To identify a crystal with a Young's modulus of 166.77 GPa (tolerance 7.00 GPa) among 12 crystals that contain germanium, candidates were calculated sequentially with PET-OMat-S in UPET 0.3.1.

Values of mean nearest-neighbour distance for each candidate, from earlier calculations, are listed below.

| candidate | mean nearest-neighbour distance (Å) |
|---|---|
| ZrGeN2 (R-3m) | 2.3051 |
| ZrTiSi3Ge (C2) | 2.6293 |
| CaGe2 (I4/mmm) | 2.8796 |
| Hf4TiSi2GeO16 (P-4m2) | 1.7811 |
| Ni2PtSi2Ge (Pm) | 2.4069 |
| Si5Ge (Imm2) | 2.3732 |
| Co3Mo3Si2GeSn (Pm) | 2.3590 |
| Ti4Ni4Si3Ge (Pm) | 2.4084 |
| Si8GeSn3 (Cm) | 2.4412 |
| ZrSiGe2 (P3m1) | 2.4852 |
| SiGe (P-6m2) | 2.4179 |
| Ni8Si5Ge3 (Pm) | 2.3120 |

In earlier results for crystals that contain germanium, mean nearest-neighbour distance and Young's modulus mostly change in opposite directions. Candidates are chosen accordingly. ZrSiGe2 is calculated first and gives 50.43 GPa. Since the value is below the target, Hf4TiSi2GeO16 is chosen next for its smaller mean nearest-neighbour distance of 1.7811 Å. It yields 224.92 GPa. Above target. Next is ZrGeN2, with a larger mean nearest-neighbour distance (2.3051 Å). Result: 207.64 GPa. Since the value is above the target, Si8GeSn3 is chosen next for its larger mean nearest-neighbour distance of 2.4412 Å. It yields 71.51 GPa. From a straight line through the two most recent results, the target lies at a mean nearest-neighbour distance of about 2.3460 Å. The next run is therefore Co3Mo3Si2GeSn (mean nearest-neighbour distance 2.3590 Å), giving 124.19 GPa. The linear estimate is a mean nearest-neighbour distance of about 2.2926 Å. Among the candidates not yet calculated, Ni8Si5Ge3 is closest with 2.3120 Å. It gives 153.46 GPa. The search ends without a match. Based on the results so far and the selection rule, the wanted crystal should have a mean nearest-neighbour distance between 2.3051 Å and 2.3120 Å, but none of the remaining candidates falls in that range. The closest result was that of Ni8Si5Ge3, at 153.46 GPa.